Calculations with PBEsol in SIESTA 5.4.2 were run for Ba2CuClO2 (R-3m) to find the biaxial strain in the (0001) plane giving a band gap of 2.46 eV, within 0.01 eV. Only the settings -2, -1, 0, +1 and +2 % were accessible to the calculations.

Starting at 0 %, the calculation returned 2.40 eV. Because the value was too low and one run could not tell the direction, the next run was placed at −1 %. It gave 2.43 eV. Drawing a straight line through the last two results gave about −2.0 % for the target. The run at −2 %, the nearest possible setting, gave 2.46 eV. The value fell within the tolerance around the target of 2.46 eV, which ended the search.